Screening crystals that contain hafnium by volume per atom

Which of 15 crystals that contain hafnium has a volume per atom of 11.40 Å³, within 0.30 Å³? Candidates are calculated one by one with PBE in VASP 6.6.1.

Mean atomic mass, already available, per candidate:

| candidate | structure | mean atomic mass (u) |
|---|---|---|
| HfAl2Co3 | P6/mmm | 68 |
| Sr2HfSnO6 | P4/m | 57 |
| Hf3Ti5N8 | Pmmm | 55 |
| ZrHf3O8 | C222 | 63 |
| HfSiSn2O8 | C2/m | 48 |
| Rb2HfF6 | P-3m1 | 51 |
| RbYHf2O6 | P4/mmm | 63 |
| Hf3Ni7C2 | P6_3/mmc | 81 |
| HfGePb2N4 | Cm | 90 |
| Hf3TiW8 | R3m | 171 |
| HfGeO4 | P2_1/m | 53 |
| HfCoSi2 | Pmma | 73 |
| Hf3V2In4Ru2 | Pbam | 118 |
| Hf3Cr2Ga6 | Pmmn | 96 |
| ZrHfO4 | P-42_1m | 56 |

For crystals that contain hafnium, a higher mean atomic mass has mostly gone with a larger volume per atom in earlier results. That trend steers the selection. Run 1, HfAl2Co3: 13.67 Å³. This is too high, so a crystal with a lower mean atomic mass comes next: HfSiSn2O8, whose mean atomic mass is 48 u. It gives 11.37 Å³. The result is close enough to 11.40 Å³, so this crystal is the one. Search finished.